To find a minimum direct gap of 3.61 eV, within 0.10 eV, among 8 crystals of space group I-42m, I ran HSE06 calculations in VASP for one candidate after another. These values refer to structures relaxed beforehand with PBEsol. The mean atomic mass of each candidate is already known and is listed below.

```
candidate,mean atomic mass (u)
NaLaTi2O6,35.4
Al4SbAs2P,51.3
Ga4SbAs2P,72.7
Tl2HgSiTe4,143.5
Ga4SbAs3,78.2
KLaTi2O6,37.0
Cu2HgSnSe4,95.3
SrCaTi2O6,31.9
```

Earlier results for crystals of space group I-42m show that those with a higher mean atomic mass mostly have a smaller minimum direct gap, and this is used to guide the choice of candidates. The first candidate is Cu2HgSnSe4, with a calculated minimum direct gap of 0.31 eV. The value is too low. Moving to a lower mean atomic mass, the next candidate was SrCaTi2O6, with 31.9 u, and it gave 3.68 eV. The result agrees with 3.61 eV, which identifies this crystal as the one sought.